This section searches 11 crystals that contain phosphorus for one with a minimum direct gap of 4.830 eV within 0.200 eV. Each candidate's minimum direct gap is calculated in turn with PBE, using VASP 6.6.1.

Earlier calculations give the following values of mean nearest-neighbour distance for the candidates.

| candidate | structure | mean nearest-neighbour distance (Å) |
|---|---|---|
| RbPH2O4 | P2_1/m | 1.4632 |
| Al6As5P | Cm | 2.4417 |
| AlGa3As2P2 | P3m1 | 2.4135 |
| YGaP2 | P3m1 | 2.4807 |
| ScPO4 | I4_1/amd | 1.6576 |
| Al2GaInP4 | R3m | 2.3986 |
| Al3Ga4As4P3 | R3m | 2.4201 |
| Al5Sb2As2P | Imm2 | 2.4876 |
| Ga4InP5 | Imm2 | 2.3993 |
| BaBPF10 | P-62m | 1.6285 |
| Al5As3P2 | R3m | 2.4220 |

Among crystals that contain phosphorus, a larger mean nearest-neighbour distance has mostly gone with a smaller minimum direct gap in earlier results. This trend is used to choose which candidate to try.

Starting with RbPH2O4 gives a minimum direct gap of 5.143 eV. Since the result is above the target, ScPO4 is chosen next for its larger mean nearest-neighbour distance of 1.6576 Å. Its result is 4.741 eV. That matches the target of 4.830 eV to within tolerance, so this crystal is the one sought, found after two runs.